Using PBE+D3(BJ) in VASP 6.6.1, I went through 13 point defects in crystals that contain antimony one at a time to find one with a change in volume per atom of -4.9 %, allowing 0.4 %.

The distance to the site's neighbours of each candidate was already known from earlier calculations:

| candidate | crystal structure | defect | mean distance to neighbours (Å) |
|---|---|---|---|
| Sb2Te3 | R-3m | 25% Mg | 2.9281 |
| SbI4 | Imma | Pb-doped, cell of 30 atoms | 3.2172 |
| YBi2SbS6 | Cm | 16.7% Br | 3.2063 |
| Sb2SeSI2 | P2_1/m | 25% Te | 2.9381 |
| BiSb5Te6 | P3m1 | 20% Ge | 2.7427 |
| Bi2Sb2Te5Se | Cm | Sn-doped, cell of 30 atoms | 3.1111 |
| Bi3SbTe4Se2 | R3m | Sn-doped, cell of 30 atoms | 3.0872 |
| GaSbTeSe2 | R3m | Bi-doped, cell of 35 atoms | 3.0045 |
| TaSbSe2S2 | P-6m2 | 12.5% I | 3.1324 |
| BiSb3Te6 | R3m | 16.7% P | 2.7224 |
| BiSb3Se6 | R3m | 4.17% P | 2.7203 |
| BiSb3Te2Se4 | Pm | Pb-doped, cell of 30 atoms | 2.9438 |
| BiSbTe2Se | R3m | 25% I, +1.5% biaxial strain in the (0001) plane | 3.2291 |

I relied on a trend seen in earlier results for point defects in crystals that contain antimony: a larger distance to the site's neighbours mostly came with a larger change in volume per atom. The first candidate was BiSbTe2Se with 25% I, and its change in volume per atom came out as 1.3 %. The result was above the target, so the next candidate needed a smaller distance to the site's neighbours. I chose Sb2Te3 with 25% Mg (2.9281 Å), which gave -4.7 %. Since that was close enough to -4.9 %, this crystal was the one sought.